### Finding the pressure at which LaCu2 (P6/mmm) reaches a target mean nearest-neighbour distance

The aim here is to find the pressure at which the mean nearest-neighbour distance of LaCu2 (P6/mmm) equals 2.66 Å to within 0.01 Å. The calculations use r2SCAN as implemented in the unnamed plane-wave code. Calculations are available only at 0, 2.5, 5, 7.5 and 10 GPa.

Beginning at 0 GPa, the calculation returns 2.70 Å.

It is known that pressure usually brings the atoms closer together. Given a result that is too high, the search continued with 2.5 GPa, which gave 2.68 Å.

A linear estimate from the last two runs places the target near 5.0 GPa. The closest setting that can be used is 5 GPa, and it yields 2.66 Å.

This lies within the tolerance, and the search ends after three runs.